The target is a uniaxial stress of -2.127 GPa for HfMn6Sn6 (P6/mmm), with a tolerance of 0.400 GPa. The setting varied is strain along [0001] under uniaxial stress. Each run is a PBEsol calculation in VASP. Calculations can be run at -1.5, -0.75, +0.75 and +1.5 % and at no other settings.

The first run, at +0.75 %, gives 1.864 GPa.

The value so far is too high. It is known that more stretching needs more tensile stress. The next setting is therefore -0.75 %. It gives -1.983 GPa.

The result meets the target within the tolerance. No further runs are needed.